The question here is which pressure gives PbBiSbTe4 (I-4m2) a mean nearest-neighbour distance of 3.0518 Å, within 0.0030 Å. We calculate the mean nearest-neighbour distance with r2SCAN, using VASP 6.6.1. Only the settings 0, 1, 2, 3 and 4 GPa are open to us for calculations.

At 0 GPa, our first run yields 3.1056 Å.
The current value is too high, and pressure usually brings the atoms closer together. The next setting is therefore 2 GPa. It returns 3.0805 Å.
The last two runs suggest, by a straight line, that the target lies at about 4.3 GPa. We therefore run at 4 GPa, the closest available choice, and get 3.0526 Å.
This lies within the tolerance of the target, so the search ends after three runs.